An effective electron mass of 0.122 mₑ, within 0.010 mₑ, is the target for a search among 8 crystals of space group P-3m1. The calculations use PBE in Elk 10.4.9, one candidate after another. Before these calculations, the structures had been relaxed with PBEsol.

Earlier calculations give the minimum direct gap of each candidate:

```
candidate  minimum direct gap (eV)
Mg3P2                          1.8
In2O3                          0.8
Sc3C2Cl                        0.4
ScInN2                         1.2
Li2ZrN2                        2.4
CaCd2As2                       0.4
CaZn2As2                       0.5
CaMg2As2                       1.7
```

Among crystals of space group P-3m1, a larger minimum direct gap has mostly gone with a larger effective electron mass in earlier results, and the search uses this as a guide.

1. First comes CaMg2As2. Its effective electron mass is 0.370 mₑ.
2. Too high, so the search moves to a smaller minimum direct gap. The choice is In2O3, with 0.8 eV, which gives 0.129 mₑ.

In2O3 meets the target with 0.129 mₑ, after two runs.